## Which of the gallium vacancies in crystals that contain phosphorus has the defect formation energy we are after?

Out of 11 gallium vacancies in crystals that contain phosphorus, which one comes to a defect formation energy of 3.07 eV, within 0.04 eV? We check the candidates one after another with MACE-MPA-0 in MACE.

We can start from earlier results, which give the following values of maximum shift of a host atom for the candidates.

| candidate | crystal structure | defect | max. shift of a host atom (Å) |
|---|---|---|---|
| Ga5As2P3 | R3m | Ga vacancy (site 1 of 5), cell of 29 atoms | 0.325 |
| AlGaAsP | Pmm2 | Ga vacancy, cell of 31 atoms | 0.433 |
| GaIn3P4 | P-4m2 | Ga vacancy, +1.6% biaxial strain in the (001) plane, cell of 31 atoms | 0.143 |
| AlGa5P2N4 | P3m1 | Ga vacancy (site 1 of 5), cell of 35 atoms | 0.535 |
| Ga2In3AsP4 | R3m | Ga vacancy (next to 4 P), cell of 29 atoms | 0.268 |
| Al3GaP4 | P-43m | Ga vacancy, cell of 31 atoms | 0.121 |
| Ga3In2As4P | R3m | Ga vacancy (site 1 of 3), cell of 29 atoms | 0.309 |
| AlGa3In2P6 | Cm | Ga vacancy (site 3 of 3), cell of 23 atoms | 0.216 |
| GaInP2 | Pm | Ga vacancy (site 3 of 3), cell of 23 atoms | 0.191 |
| Ga2InP3 | I-4m2 | Ga vacancy, cell of 29 atoms | 0.109 |
| Al2GaBP3N | Amm2 | Ga vacancy, cell of 31 atoms | 0.557 |

Earlier results for gallium vacancies in crystals that contain phosphorus offer a useful guide: those with a larger maximum shift of a host atom mostly have a lower defect formation energy. The Ga vacancy in GaInP2 goes first, and its defect formation energy comes out at 2.89 eV. Since the value falls short, we look for a smaller maximum shift of a host atom and choose the Ga vacancy in Al3GaP4, with 0.121 Å. Its result is 3.07 eV. This is the crystal we were looking for.